Using MACE-MPA-0 in MACE, I look for the pressure at which Ce4Cu2AuPd (Pmmm) reaches a density of 10.000 g/cm³, within 0.030 g/cm³. Available settings: 0, 1, 2, 3 and 4 GPa. Calculations at other settings are not possible.

Run one, at 2 GPa: 9.869 g/cm³. Result so far: too low. It is known that pressure raises the density, which points to 4 GPa. That run gives 10.137 g/cm³. Drawing a straight line through the last two results puts the target near 3.0 GPa. At 3 GPa, the nearest setting, I obtain 10.006 g/cm³. This meets the target within the tolerance, which ends the search after three runs.